The search seeks, among 9 crystals that contain nitrogen, one with an elastic constant C44 of 22 GPa to within 4 GPa, calculating each candidate in turn with MACE-MPA-0 in MACE 0.3.16.

From earlier calculations, the candidates have the following formation energies.

\begin{tabular}{lrr}
\hline
candidate & structure & formation energy (eV/atom) \\
\hline
In3AsPN & P3m1 & 0.01 \\
Ta2NbN3 & P-6 & -1.01 \\
Ta3CrN4 & R-3m & -0.82 \\
PaN & rock salt & -1.72 \\
Sc5AlN6 & P-3m1 & -1.81 \\
HfTiMo2CN3 & P3m1 & -0.69 \\
Sc4InN5 & R-3m & -1.50 \\
In8As4P3N & R3m & -0.14 \\
AlBPN & P3m1 & -0.71 \\
\hline
\end{tabular}

Earlier results for crystals that contain nitrogen show that those with a higher formation energy mostly have a lower elastic constant C44, which guides the choice of candidates.

Sc4InN5 is taken first and gives 110 GPa. Too high, so the search turns to a higher formation energy, choosing In8As4P3N (-0.14 eV/atom), which gives 20 GPa. This crystal meets the criterion, and the search concludes after two runs.